At what strain along [001] under uniaxial stress is the minimum direct gap of HfPbO3 (P4mm) equal to 2.738 eV, within 0.010 eV? We answer with PBE runs in Quantum ESPRESSO. Before these calculations, the crystal structures were relaxed with PBEsol. The search is restricted to -1.6, -0.8, 0, +0.8 and +1.6 %, since no other settings can be run.

A first run at 0 % yields 2.684 eV. This is too low, and one run cannot show which way to go, so a second run is made at +1.6 %. It gives 2.801 eV. By a straight line through the last two runs, the target lies at about +0.74 %. Running +0.8 %, the closest available, yields 2.743 eV. This matches 2.738 eV within the tolerance, which ends the search.